Out of 13 crystals that contain molybdenum, which one has a formation energy of −2.1626 eV/atom within 0.0900 eV/atom? Candidates are calculated one at a time with LAK in VASP to answer this.

For each candidate, the mean nearest-neighbour distance is known from previous calculations and is shown below.

| candidate | mean nearest-neighbour distance (Å) |
|---|---|
| CrMo3 (Fm-3m) | 2.706 |
| VAlMo (I4mm) | 2.668 |
| MoPb2O5 (C2/m) | 1.983 |
| CdMoSiO6 (P312) | 1.867 |
| Ti2CuMo (Heusler) | 2.727 |
| TiMo (CsCl type) | 2.778 |
| Ti2NiMo (Heusler) | 2.696 |
| MoP (WC type) | 2.473 |
| WMoO6 (Fm-3m) | 1.906 |
| NbMo3 (Immm) | 2.782 |
| TaWMoN3 (R3) | 2.204 |
| ZrMo2 (cubic Laves) | 2.882 |
| TaV2MoGe2 (P4mm) | 2.595 |

For crystals that contain molybdenum, earlier results show that the formation energy is mostly higher where the mean nearest-neighbour distance is larger, so the search follows that trend. For the first candidate, Ti2CuMo, the calculated formation energy is −0.0862 eV/atom. That is too high, so the next candidate should have a mean nearest-neighbour distance that is smaller: CdMoSiO6, with 1.867 Å. It gives −2.2181 eV/atom. This is the crystal we were looking for, so the search stops here.